## Screening crystals of three elements by effective hole mass

We searched 16 crystals of three elements for one with an effective hole mass of 0.503 mₑ, within 0.080 mₑ, computing the effective hole mass of each candidate in turn with PBE in VASP. The geometries used here come from earlier relaxations with PBEsol.

Earlier calculations give the minimum direct gap of each candidate, listed below.

\begin{tabular}{lrr}
\hline
candidate & structure & minimum direct gap (eV) \\
\hline
Si3GeO8 & C2/m & 3.761 \\
Lu2ZnS4 & spinel & 0.715 \\
Al5As2P3 & Imm2 & 1.474 \\
SiSnC2 & P3m1 & 2.296 \\
GaInO3 & Cm & 1.329 \\
GaInN2 & Cm & 0.504 \\
YInO3 & R3c & 2.842 \\
Hf3Ge3N8 & R3 & 1.440 \\
Ge5Te4S & Cm & 0.458 \\
ScInN2 & P-3m1 & 1.155 \\
GaBP2 & R3m & 1.239 \\
YNbO4 & P-4m2 & 2.142 \\
Al5B3N8 & Pm & 3.856 \\
ZnSiN2 & P3m1 & 0.753 \\
Sc2GaN3 & P-3m1 & 2.002 \\
SiGeO4 & P2\_1 & 3.973 \\
\hline
\end{tabular}

For crystals of three elements, earlier results show a larger effective hole mass mostly where the minimum direct gap is larger, so this trend guides the search.

A first calculation for SiGeO4 yields an effective hole mass of 2.774 mₑ. The value is above the target, and the next candidate therefore has a smaller minimum direct gap. For GaInN2, with 0.504 eV, the result is 0.193 mₑ. A linear estimate from the last two results points to a minimum direct gap of about 0.921 eV. Among those left, ZnSiN2 (0.753 eV) is closest, with a result of 0.644 mₑ. The last two results, taken on a straight line, call for a minimum direct gap near 0.675 eV, and the best match remaining, Lu2ZnS4 with 0.715 eV, gives 0.440 mₑ. This is within the tolerance, so the crystal sought has been found after four runs.